**Al2Ga6Te3Se3S2 (Pm): finding the pressure that gives a chosen minimum direct gap**

The target is a minimum direct gap of 0.62 eV for Al2Ga6Te3Se3S2 (Pm), to within 0.01 eV. Runs with PBE+D3(BJ) in GPAW at different values of the pressure are used to locate it. Only the settings 0, 1.5, 3, 4.5 and 6 GPa were available for the runs.

The first run, at 0 GPa, gives 0.80 eV. Since the value from the first run is too high and that run already used the end of the range, every remaining candidate lies on one side. The next candidate, 1.5 GPa, gives 0.77 eV. The direction was right and the step too short. A run further on, at 3 GPa, gives 0.67 eV. That moved in the right direction, though not far enough. Continuing to 4.5 GPa gives 0.61 eV. The search is therefore complete after four runs. An interpolation between the calculated points places the exact value of 0.62 eV near 4.25 GPa.